At what pressure does CoNiIr2Si4 (Pm) have a mean nearest-neighbour distance of 2.340 Å, to within 0.002 Å? I find out with calculations in VASP, using PBE. For this question I am restricted to runs at 0, 4, 8 and 12 GPa.

At 8 GPa the result is 2.326 Å. So far the result is too low. It is known that pressure usually brings the atoms closer together. This points me to 0 GPa, and that run gives 2.353 Å.

A straight line through the last two runs reaches the target at about 3.9 GPa. The nearest setting available is 4 GPa, which gives 2.339 Å. With this value inside the tolerance, the search is complete after three runs.

The following table collects the runs I have described, kept in the order I ran them.

| pressure (GPa) | mean nearest-neighbour distance (Å) |
|---|---|
| 8 | 2.326 |
| 0 | 2.353 |
| 4 | 2.339 |